Selection of a crystal by Young's modulus from crystals of two elements

The question is which of 10 crystals of two elements has a Young's modulus of 354 GPa, within 20 GPa. The Young's modulus is calculated with PBEsol in VASP 6.6.1, one candidate at a time. For each candidate, the volume per atom had already been calculated. These values are as follows.

| candidate | volume per atom (Å³) |
|---|---|
| NbSi (Cmcm) | 15.110 |
| Nb3W (P2/m) | 16.908 |
| HfFe2 (cubic Laves) | 13.537 |
| Na2Zn (I4/mcm) | 25.842 |
| Zn3Sn (Cu3Au type) | 17.425 |
| In2Sn (antifluorite) | 29.913 |
| PtRu (P4/mmm) | 14.122 |
| TaMo (Cmmm) | 16.365 |
| Si3N4 (Fd-3m) | 8.301 |
| LuB6 (Pm-3m) | 9.557 |

Earlier results for crystals of two elements show that those with a larger volume per atom mostly have a lower Young's modulus, and this trend guided the choice.

Starting with PtRu, the calculation gives a Young's modulus of 431 GPa.

This is too high, so a crystal with a larger volume per atom is taken next: Nb3W, with a volume per atom of 16.908 Å³. It gives 126 GPa.

The straight line connecting the two most recent results reaches the target at a volume per atom of about 14.825 Å³, so NbSi, with 15.110 Å³, is calculated next. It gives 264 GPa.

The search ended without a match. Taken together, the results and the rule that guided the search place the sought crystal at a volume per atom between 14.122 Å³ and 15.110 Å³, yet none of the remaining candidates falls within that interval. The closest value obtained was that of PtRu, at 431 GPa.